Which of 16 crystals of three elements had an effective electron mass of 0.32 mₑ, to within 0.03 mₑ, was determined by calculating one candidate at a time with PBE in GPAW 26.7.0 with local orbitals. The band gap of each candidate was known from earlier calculations and is listed in the table below.

```
candidate  structure  band gap (eV)
Bi3AsO7          P-1            2.0
AlIn4P5         Imm2            0.9
SnSiO4        I4_1md            1.9
Bi3PO7           P-1            2.1
Zn2TeSe         P3m1            0.5
Zn2TeS         P-4m2            0.9
KHgBr3           R3c            0.4
Be3Cd5Te8         Cm            1.1
SnSiO4            Cc            2.9
LiAgCl2       P4/mmm            1.3
Cd5Te3Se2         Cm            0.4
GeSnO4          P2_1            2.3
NaAgCl2       P4/mmm            1.3
SnPb2Te4        Ama2            0.6
Zn3CdS4         P3m1            1.5
TaSbO5          I4mm            1.6
```

For crystals of three elements, earlier results showed that the effective electron mass was mostly larger where the band gap was larger. The search made use of this.

Calculation began with Cd5Te3Se2, whose effective electron mass came out at 0.05 mₑ.

The value lay below the target. Be3Cd5Te8, with a larger band gap of 1.1 eV, was calculated next and gave 0.11 mₑ.

A result that low called for a larger band gap. The next candidate, TaSbO5, with a band gap of 1.6 eV, gave 0.87 mₑ.

Since the value was above the target, the search moved to a smaller band gap with NaAgCl2, at 1.3 eV, which gave 0.32 mₑ.

The result matched the target of 0.32 mₑ within the tolerance, so this crystal was the one sought.